## Shear modulus of Mo (bcc) as a function of share of Mo replaced by W

Using VASP 6.6.1 with r2SCAN, runs for Mo (bcc) at different values of share of Mo replaced by W are made until the shear modulus comes within 2.00 GPa of 144.38 GPa. We can run at 0, 25, 50, 75 and 100 %, with nothing in between.

Starting point 100 % yields 159.45 GPa. With the starting run at the edge of the range and its value too high, all remaining candidates lie on one side. Result for 50 %: 144.12 GPa. Close enough to 144.38 GPa. Done after two runs.